The task is to find, among 15 crystals that contain gallium, a crystal with a minimum direct gap of 0.515 eV, give or take 0.070 eV. Calculations with PBEsol, carried out in VASP, are made for one candidate after another. Earlier calculations give the formation energy of each candidate, and these values are listed in the table below.

| candidate | structure | formation energy (eV/atom) |
|---|---|---|
| YSc2GaN4 | R-3m | −1.49 |
| Ga2SeS2 | Imm2 | −0.63 |
| AlGa2As3 | P-4m2 | −0.35 |
| AlGaIn3P5 | Imm2 | −0.30 |
| YScGa2N4 | R3m | −1.00 |
| ScAl2GaO6 | I-42m | −2.67 |
| Al2Ga3InN6 | R3 | −0.80 |
| ScGaSi2O7 | C2 | −2.84 |
| Ga2InN3 | P6_3mc | −0.36 |
| Sc3Al2GaN6 | C2/m | −1.39 |
| Ga4SbP3 | P6_3mc | −0.29 |
| AlGaAu2O4 | R-3m | −1.61 |
| Al4Ga3InN8 | Cm | −0.96 |
| ScGa2N3 | P3m1 | −0.93 |
| GaAgTe2 | I-42d | −0.23 |

Earlier results for crystals that contain gallium show that those with a higher formation energy mostly have a smaller minimum direct gap. This trend guides the choice of which candidate to try next.

Our first calculation is for YSc2GaN4, and it returns a minimum direct gap of 1.363 eV. That result is too high, so a crystal with a higher formation energy comes next: Al2Ga3InN6, whose formation energy is −0.80 eV/atom. It gives 1.985 eV. With Al2Ga3InN6, the value moved away from the target rather than toward it. This shows that the formation energy is not the only factor, and the search goes on. Being above the target, the result points toward a higher formation energy, so we calculate GaAgTe2 (−0.23 eV/atom) and find 0.269 eV. The linear estimate based on the two most recent results is a formation energy of about −0.31 eV/atom. AlGaIn3P5 comes closest among the remaining crystals, at −0.30 eV/atom, and gives 1.084 eV. Because the last value is too high, the next candidate should have a higher formation energy. Ga4SbP3, at −0.29 eV/atom, is chosen and yields 0.485 eV. Because this result meets the target of 0.515 eV within the tolerance, this crystal is the one the search was after.